Goal: among 13 crystals of space group C2/m that contain nitrogen, find one whose density is 11.2 g/cm³, allowing 0.2 g/cm³ either way. We run PET-OMat-S in UPET 0.3.1 for one candidate at a time.

The mean atomic mass is already known for every candidate, as listed below.

```
candidate,mean atomic mass (u)
Sc7AlN8,28.36
HfSiGe4N8,43.51
LuScGa6N8,46.89
YAlGa2N4,38.92
YSc6InN8,36.59
Zr2TiN3,45.39
ZrRuN2,55.08
YSc6GaN8,33.78
YSc2In2N5,47.85
Hf2TiN3,74.48
ZrHf2Sn3N8,65.46
YSc6AlN8,31.11
YSc8Ga2InN12,36.29
```

For crystals of space group C2/m that contain nitrogen, earlier results suggest that the mean atomic mass and the density tend to rise together: a higher mean atomic mass mostly means a higher density. That guides which candidate to try. First up is ZrHf2Sn3N8, with a density of 8.0 g/cm³. That is too low. The next candidate, Hf2TiN3, has a higher mean atomic mass (74.48 u) and gives 11.2 g/cm³. This crystal meets the target of 11.2 g/cm³ within the tolerance, and the search ends.